I tried to determine the share of Pb replaced by Cd at which Pb (fcc) reaches a lattice parameter a of 4.9056 Å, allowing a deviation of 0.0300 Å. All runs were done with r2SCAN in VASP 6.6.1. I could only run the calculations at 0, 25, 75 and 100 %.

I started at 100 % and got 4.4379 Å. I began with the extreme setting, but the value it gave was too low. All remaining settings lay on one side of it. With 75 % I obtained 4.6155 Å. A linear estimate from the last two runs put the target at about 34 %. I could not use that value exactly, so I ran 25 % instead and obtained 4.8913 Å. The result is within the tolerance, which ended the search after three runs.